The aim is to find the pressure at which the change in volume per atom of BaSrZrHfO6 (Pmmm) reaches -4.80 %, within 0.20 %. Calculations with SevenNet-l3i5+D3(BJ) in SevenNet 0.13.0 are used to answer this. Only the settings 2.5, 5, 7.5 and 10 GPa were available for the runs.

We start at 2.5 GPa, where the calculation yields -1.49 %. The opening run sat at one end of the available settings, and the value it produced was too high. The remaining candidates all lie on one side, so 5 GPa comes next. Its result is -2.88 %. A straight line through the last two runs reaches the target at about 8.5 GPa. The nearest available setting is 7.5 GPa, which gives -4.18 %. Since the change was in the right direction but too small, the next calculation goes further, to 10 GPa, and gives -5.39 %. Both neighbouring settings, 7.5 GPa and 10 GPa, miss the tolerance, although the target of -4.80 % lies between their results. The search therefore reports 10 GPa as the closest, with -5.39 %. Interpolating linearly between the two results gives an estimate of about 8.8 GPa.